The aim was to find the biaxial strain in its plane at which the film height of Bi2Te2Se (single layer) reached 7.11 Å, within 0.01 Å. Calculations with PET-OMat-S in UPET were used to answer this. Calculations could be carried out only at 0, +1, +2 and +3 %.

A first calculation was made at +2 %. The result was 7.19 Å. Being too high, the first result alone did not indicate which way to move. A second run at 0 % gave 7.38 Å. The last two runs, joined by a straight line, pointed to about +2.8 %. At +3 %, the closest available setting, the result was 7.11 Å. The tolerance was met at this point, and the search ended.